Exercise: screening crystals of three elements for a chosen volume per atom

Among 11 crystals of three elements, which one has a volume per atom of 31.51 Å³, within 0.60 Å³? I find out with r2SCAN+D3(BJ) calculations in GPAW, one crystal at a time. The mean atomic mass is known for all candidates. The table below shows it.

```
candidate          mean atomic mass (u)
W2SeS3 (P3m1)                      90.5
In2PTe (Imma)                      97.1
W2Se3S (Cm)                       106.1
AuAsF4 (Cmmm)                      58.0
AlCuTe2 (P3m1)                     86.4
Zr2TeSe3 (P3m1)                    91.2
Cd2TeSe (R3m)                     107.8
Li2AuAs (Heusler)                  71.4
TiSnSe4 (P-3m1)                    80.4
InAlSb2 (P-4m2)                    96.3
ZrSeS (R3m)                        67.4
```

Earlier results for crystals of three elements show that those with a higher mean atomic mass mostly have a larger volume per atom. I use this to choose the next candidate.

Starting with W2Se3S, I find 19.93 Å³. I need a higher value, so I go to a crystal with a higher mean atomic mass. For Cd2TeSe, with 107.8 u, I get 31.27 Å³. This is the crystal I was looking for, so the search ends after two runs.